Which crystal, of 10 crystals that contain titanium, reaches a Young's modulus of 172.2 GPa, within 10.0 GPa? Candidates are calculated singly with PET-OMAD-S in UPET. From earlier calculations, the formation energy is known for every candidate:

```
candidate              formation energy (eV/atom)
TiAlAu (half-Heusler)                      -0.454
Cs4TiSe4 (P-43m)                           -1.214
HfTiGe2 (Pmn2_1)                           -0.701
HfTiN2 (Pmmn)                              -1.931
HfTi2Mo3N6 (P3m1)                          -1.108
HfTiN2 (P-6m2)                             -1.857
HfTiVN3 (P3m1)                             -1.663
Ti4AlInN2 (P-6m2)                          -1.271
TiTa2MoSi4 (Pmm2)                          -0.401
Ti3PtSi4 (Pm)                              -0.675
```

Among crystals that contain titanium, a higher formation energy has mostly gone with a lower Young's modulus in earlier results. The choice follows this trend.

The first candidate is Ti4AlInN2, with a Young's modulus of 228.6 GPa.

The result exceeds the target, so a crystal with a higher formation energy follows. HfTi2Mo3N6, with -1.108 eV/atom, gives 437.5 GPa.

The result of HfTi2Mo3N6 is further from the target, not closer. So more than the formation energy is at work. The search goes on. Since the value is too high, TiTa2MoSi4 is tried next for its higher formation energy of -0.401 eV/atom. It gives 146.6 GPa.

The last two results, joined by a straight line, reach the target at a formation energy of about -0.463 eV/atom. Of those left, TiAlAu (-0.454 eV/atom) is closest. It gives 167.4 GPa.

This crystal meets the target of 172.2 GPa, and the search ends after four runs.